Determining the biaxial strain in the (100) plane that yields a target volume per atom in W2Se3S (C2/m)

The aim is to determine the biaxial strain in the (100) plane at which the volume per atom of W2Se3S (C2/m) reaches 20.856 Å³ to within 0.050 Å³. The question is addressed through calculations with r2SCAN+D3(BJ) in VASP 6.6.1. Runs were possible at 0, +1, +2 and +3 % only, and the discussion below is confined to these settings.

As a starting point, the calculation at 0 % gives 19.900 Å³.

At +1 %, the calculation gives 20.220 Å³. This setting was selected because the preceding value was too low and because stretching a crystal usually gives it more volume.

From the last two runs, a linear estimate gives about +3.0 %. Of the available settings, +3 % lies closest, and it yields 20.866 Å³.

The value of 20.866 Å³ obtained at +3 % meets the target. The search thus concludes after three runs.

The table that follows records each run in turn, from the first to the last.

| strain (%) | volume per atom (Å³) |
|---|---|
| 0 | 19.900 |
| 1 | 20.220 |
| 3 | 20.866 |